Among 12 crystals of space group R3m, we looked for a crystal whose elastic constant C11 came to 192 GPa, to within 10 GPa, running PET-OMAD-S in UPET for one candidate at a time.

The table below gave the volume per atom for every candidate, taken from earlier calculations.

<table>
<tr><th>candidate</th><th>volume per atom (Å³)</th></tr>
<tr><td>ZnGeSeC</td><td>16.270</td></tr>
<tr><td>Mo2Si5C7</td><td>10.957</td></tr>
<tr><td>Ge11Pb3</td><td>26.482</td></tr>
<tr><td>HfTaVC2</td><td>12.252</td></tr>
<tr><td>ZnAl4As4S</td><td>22.220</td></tr>
<tr><td>Zr2Nb2RuN5</td><td>10.736</td></tr>
<tr><td>YSc2GaN4</td><td>11.462</td></tr>
<tr><td>MgCd3SeS3</td><td>24.979</td></tr>
<tr><td>ZnBeTeSe</td><td>22.194</td></tr>
<tr><td>ScAl2InN4</td><td>10.078</td></tr>
<tr><td>PtPbTeSe</td><td>24.228</td></tr>
<tr><td>InAuP2</td><td>22.772</td></tr>
</table>

Among crystals of space group R3m, earlier results showed a larger volume per atom mostly going with a lower elastic constant C11, and that guided which candidate we picked.

First up was ScAl2InN4. Its elastic constant C11 was 427 GPa. To bring the value down, the next pick had a larger volume per atom. It was ZnBeTeSe, whose volume per atom was 22.194 Å³, and the result was 110 GPa. To bring the value up, the next pick had a smaller volume per atom. It was ZnGeSeC, whose volume per atom was 16.270 Å³, and the result was 189 GPa. So this crystal was the one, and the search ended.